Which of 11 crystals that contain oxygen has a volume per atom of 13.294 Å³, within 0.100 Å³? We calculate the volume per atom candidate by candidate with PBEsol+U in SIESTA 5.4.2.

We start from the mean atomic mass, which is known for all candidates:

```
candidate           mean atomic mass (u)
MgMoO4 (Cmcm)                       30.7
Zr2HfTiO8 (P2)                      44.7
TaSbO5 (Pmmm)                       54.7
MgHfO3 (P4mm)                       50.2
SrSnO3 (I4/mcm)                     50.9
Sr2ZrHfO6 (P4/mcc)                  54.1
Li2MoSnO6 (R-3)                     32.5
ZrWO5 (I4mm)                        50.7
ScInCu2O4 (C2/m)                    43.9
TaSbO5 (Amm2)                       54.7
Rb3TaO8 (I-42m)                     47.1
```

Earlier results indicate that, among crystals that contain oxygen, the volume per atom is mostly larger when the mean atomic mass is higher. We let this guide the search. Candidate one is Sr2ZrHfO6, which yields 13.632 Å³. The result lies above the target. We move to a lower mean atomic mass and choose SrSnO3 (50.9 u), which yields 13.498 Å³. A straight line through the last two results puts the target at a mean atomic mass of about 46.0 u. Among the remaining candidates Rb3TaO8 comes nearest (47.1 u), and it gives 16.434 Å³. For Rb3TaO8 the value moves the wrong way. The mean atomic mass guides the search only in part, and we continue. Since the result is too high, we go to a lower mean atomic mass: Li2MoSnO6, at 32.5 u, gives 10.696 Å³. This is too low, so we take a crystal with a higher mean atomic mass next: ScInCu2O4, whose mean atomic mass is 43.9 u. It gives 13.326 Å³. With its value inside the tolerance around the target of 13.294 Å³, this crystal completes the search after five runs.